Adjusting the biaxial strain in the (0001) plane until SiC (P3m1) has the wanted mean nearest-neighbour distance

The task is to find the biaxial strain in the (0001) plane at which SiC (P3m1) has a mean nearest-neighbour distance of 1.782 Å, within 0.001 Å. I use PBE+D3(BJ) calculations in CP2K for it. I can run the calculations at -1.5, -0.75, 0, +0.75 and +1.5 % and at no other settings.

My first run is at 0 %. It gives 1.796 Å. The value so far is too high. Since stretching a crystal usually moves its atoms apart, I move to −1.5 %, which gives 1.782 Å. It falls within the tolerance, which ends the search after two runs.